The task is to find the pressure at which PdO (P4_2/mmc) has a density of 8.30 g/cm³, within 0.03 g/cm³, using PBE in GPAW 26.7.0. The choice is limited to 0, 5, 10 and 15 GPa, since runs are possible only there.

The search starts at 5 GPa, which gives 8.05 g/cm³. The value so far is too low. Since pressure raises the density, the next setting is 10 GPa, which gives 8.28 g/cm³. This meets the target of 8.30 g/cm³ within the tolerance after two runs.